The share of Sb replaced by Nb is varied for Sb2O5 (Cmcm). The aim is a mean nearest-neighbour distance of 1.8730 Å, with a tolerance of 0.0060 Å. Quantum ESPRESSO computes each run with PBEsol. Only the following settings can be computed: 0, 25, 50, 75 and 100 %.

First run: at 75 %, the value is 1.9051 Å.

The value is too high. With one run, the direction is unclear. We add a run at 50 %, with result 1.9493 Å.

From the last two runs, a straight line gives about 93 %. We take 100 %, the nearest setting. It returns 1.8718 Å.

This is within the tolerance. The search ends.